The task is to find, among 12 crystals that contain tin, the one with a band gap of 3.164 eV within 0.100 eV. Calculations with GLLB-SC in GPAW 26.7.0 treat the candidates one by one. A separate method, PBE, supplies the relaxed crystal structures used here. The following table lists the mean atomic mass of each candidate, which is already known.

| candidate | structure | mean atomic mass (u) |
|---|---|---|
| Si4Ge5Sn | Cm | 59 |
| Zn4Si2GeSnN8 | P1 | 39 |
| HfSi3GeSnN8 | Pm | 40 |
| GeSn2Te2Se | P2_1/m | 107 |
| SnPbB12 | P4/mmm | 33 |
| SnPbO3 | R32 | 75 |
| ZrSnC2 | P3m1 | 58 |
| ZnSnAsP | I2_12_12_1 | 72 |
| GeSnO4 | P-4m2 | 43 |
| Si2SnO6 | C222 | 30 |
| SiGeSn2C4 | P3m1 | 48 |
| MgSnPb4Se4S2 | P2/m | 113 |

In earlier results for crystals that contain tin, the band gap is mostly smaller when the mean atomic mass is higher. The candidates are chosen with this in mind.

A calculation for Si4Ge5Sn, the first candidate, gives a band gap of 0.623 eV. That is too low, so the next candidate has a lower mean atomic mass: Si2SnO6, with a mean atomic mass of 30 u. It gives 6.172 eV. The last two results, joined by a straight line, point to a mean atomic mass of about 46 u. SiGeSn2C4 (48 u) lies nearest and gives 2.205 eV. A straight line through the last two results reaches the target at a mean atomic mass near 44 u. Nearest among those left is GeSnO4 (43 u), with a result of 2.218 eV. The value is too low, so Zn4Si2GeSnN8, with a lower mean atomic mass of 39 u, comes next and gives 3.217 eV. This matches the target of 3.164 eV, and the search ends after five runs.